The biaxial strain in the (001) plane at which the density of states near the Fermi level of WSiGe (Cmmm) reaches 0.216 states/eV per atom, within 0.005 states/eV per atom, was sought by calculations at the PBE level with GPAW. Runs are available at -2.4, -1.2, 0, +1.2 and +2.4 % only.

The search was started at 0 %. The result was 0.194 states/eV per atom. The first value lies below the target. To establish which way to proceed, a second run was carried out at +1.2 %. The result was 0.218 states/eV per atom. This lies within the tolerance, and the search is ended. By interpolation between the runs, exactly 0.216 states/eV per atom would be reached at about +1.10 %.